Searching crystals that contain vanadium for a chosen formation energy

The task is to find, among 12 crystals that contain vanadium, one with a formation energy of -0.4606 eV/atom, give or take 0.0500 eV/atom. Each candidate is calculated in turn with r2SCAN in the unnamed code.

Earlier calculations already give the volume per atom of each candidate. The table below lists them.

```
candidate  structure  volume per atom (Å³)
Nb2V3Mo         R-3m                15.595
Nb3VN4          Pmm2                10.157
V3MoSi2         Fmm2                13.461
HfNbV2N4      P4/mmm                10.362
NbV5Ni2        P-4m2                13.122
V3Sn           Pm-3n                15.025
YVO4          I4_1/a                11.800
ZrV3N4         Pm-3m                 9.647
NbVCN            R3m                 9.991
V2GaC       P6_3/mmc                11.780
VGeSnC          Pmm2                18.562
TaVMoC2          R3m                11.441
```

The choice of candidates draws on a trend seen in crystals that contain vanadium. There, a larger volume per atom mostly goes with a higher formation energy.

We start with YVO4. The calculation gives -3.2774 eV/atom. This is below the target. A candidate with a larger volume per atom should help, and VGeSnC has one, at 18.562 Å³. Its result is 0.5259 eV/atom. This is above the target. A candidate with a smaller volume per atom should help, and Nb2V3Mo has one, at 15.595 Å³. Its result is -0.1029 eV/atom. Following a straight line through the last two points leads to a volume per atom of about 13.907 Å³. Among the remaining crystals, V3MoSi2 is closest, at 13.461 Å³. It yields -0.4383 eV/atom. That makes this crystal the answer. It took four runs to find it.